Which of 11 crystals that contain lead has a degree of spin polarisation near the Fermi level of 97.7 %, within 3.0 %? The degree of spin polarisation near the Fermi level is calculated for one candidate at a time with PBE in GPAW 26.7.0. The table lists the mean nearest-neighbour distance of every candidate, taken from earlier calculations.

<table>
<tr><th>candidate</th><th>structure</th><th>mean nearest-neighbour distance (Å)</th></tr>
<tr><td>RuSnPb2O6</td><td>I4/m</td><td>2.140</td></tr>
<tr><td>V6GaPb</td><td>Pm-3</td><td>2.418</td></tr>
<tr><td>VPbO3</td><td>cubic perovskite</td><td>2.115</td></tr>
<tr><td>Ru6GePb</td><td>P-6m2</td><td>2.722</td></tr>
<tr><td>VCo2Pb</td><td>Heusler</td><td>2.652</td></tr>
<tr><td>CoPb2TeO6</td><td>Fm-3m</td><td>2.141</td></tr>
<tr><td>Ti6GaPb</td><td>Pm-3</td><td>2.624</td></tr>
<tr><td>MnCoNiPb</td><td>F-43m</td><td>2.667</td></tr>
<tr><td>MnNiRhPb</td><td>F-43m</td><td>2.733</td></tr>
<tr><td>CaTiBePb2</td><td>P4/nmm</td><td>2.786</td></tr>
<tr><td>ZrVPb2S6</td><td>P-3m1</td><td>2.498</td></tr>
</table>

Among crystals that contain lead, a larger mean nearest-neighbour distance mostly goes with a lower degree of spin polarisation near the Fermi level, according to earlier results. The search uses this.

1. Run 1 is MnNiRhPb. Its degree of spin polarisation near the Fermi level is 32.4 %.
2. The result falls short of the target. Next is a crystal with a smaller mean nearest-neighbour distance, CoPb2TeO6 (2.141 Å), which gives 98.9 %.

It matches the target of 97.7 %. Search complete after two runs.